The share of Ti replaced by Hf at which TiS (WC type) has a lattice parameter c of 3.376 Å (tolerance 0.010 Å) is determined from a series of r2SCAN calculations with VASP. Calculations are available only at 0, 12.5, 50, 75 and 100 %.

The first run, at 0 %, gives 3.216 Å. The value from the first run, taken at the outermost setting, was too low. This left one side of the range open, and 12.5 % was tried next, with the result 3.243 Å.

By a linear estimate from the two latest runs, the target lies at about 74 %. The run is made at 75 %, the nearest possible setting, and gives 3.376 Å. This satisfies the tolerance for the target value 3.376 Å, and the search ends after three runs.